Finding the strain along [001] under uniaxial stress that gives Na2In2GeS6 (Cc) a chosen volume per atom

To find where the volume per atom of Na2In2GeS6 (Cc) equals 25.048 Å³ within 0.020 Å³, we vary the strain along [001] under uniaxial stress and calculate each setting with PBEsol in GPAW 26.7.0. We compute this quantity only at -1.6, -0.8, 0, +0.8 and +1.6 %.

The search begins at 0 %, which yields 25.162 Å³. So far the value is too high. The known trend that stretching a crystal usually gives it more volume points toward -1.6 %, and the run there produces 24.963 Å³. A linear estimate from the last two runs puts the target near -0.92 %, so we run at -0.8 %, the closest available setting, and obtain 25.061 Å³. With this value inside the tolerance around the target of 25.048 Å³, the search concludes.

The table below lists all runs described above in the order in which we performed them.

```
strain (%)  volume per atom (Å³)
0                         25.162
-1.6                      24.963
-0.8                      25.061
```